A Debye temperature of 578.8 K, to within 10.0 K, is sought among 11 crystals of space group I4/mmm. Each candidate in turn is calculated with PET-OMat-S in UPET. Values of the mean nearest-neighbour distance for all candidates, obtained in earlier calculations, are collected in the table below.

| candidate | mean nearest-neighbour distance (Å) |
|---|---|
| Co5Ni4 | 2.4614 |
| MnPd4 | 2.7128 |
| MnNi4 | 2.4712 |
| VCu8 | 2.5598 |
| Ba2CaN2 | 2.4289 |
| V2W | 2.6438 |
| Zr4HfTi2WN8 | 2.2361 |
| Mn2Fe2Co10NiPd | 2.4947 |
| MnPt4 | 2.7278 |
| Co2NiMo2 | 2.5277 |
| VAg8 | 2.8989 |

Among crystals of space group I4/mmm, a larger mean nearest-neighbour distance has mostly gone with a lower Debye temperature in earlier results, and the choice of candidates is guided by this.

The search starts with MnPd4, which gives 284.8 K. The result is below the target, which points to a crystal with a smaller mean nearest-neighbour distance. Zr4HfTi2WN8, whose mean nearest-neighbour distance is 2.2361 Å, gives 579.5 K. This is the crystal sought, as its value is close enough to 578.8 K.